### Finding the pressure that gives MgSn3O4 (P4mm) the wanted band gap

This entry searches for the pressure at which the band gap of MgSn3O4 (P4mm) is 0.955 eV, allowing 0.020 eV. LDA calculations in GPAW supply the values. These calculations start from structures relaxed earlier with r2SCAN+D3(BJ). Runs are possible only at the following settings: 0, 0.5, 1 and 2 GPa.

I start at 0 GPa, which gives 1.053 eV. The starting point was the extreme setting, and the value it produced was too high. Because no setting lies further out, the remaining candidates are all on one side. Running 1 GPa gives 0.872 eV. From the last two runs, a linear estimate gives 0.54 GPa. The closest setting available is 0.5 GPa, and it gives 0.959 eV. The result is within the tolerance, so no further runs are needed. The search took three runs in total.